The density of Bi3SbTe6 (R3m) as a function of biaxial strain in the (0001) plane

The study seeks the biaxial strain in the (0001) plane at which Bi3SbTe6 (R3m) has a density of 7.648 g/cm³, within 0.010 g/cm³. We run MACE-MPA-0+D3(BJ) in MACE 0.3.16 to find it. Runs are available at -2, -1, 0, +1 and +2 % and at no other setting.

The search begins at 0 %, which gives 7.552 g/cm³. The value so far is too low. Since stretching a crystal usually lowers its density, the search moves to -2 %, which gives 7.686 g/cm³. A straight line through the last two runs reaches the target at about -1.4 %. The nearest available setting, -1 %, gives 7.616 g/cm³. Between -2 % and -1 %, two adjacent settings, the result passes through 7.648 g/cm³. Neither setting comes within the tolerance, and the search ends here. -1 % lies closest with 7.616 g/cm³. A straight line through both results meets the target at about -1.5 %.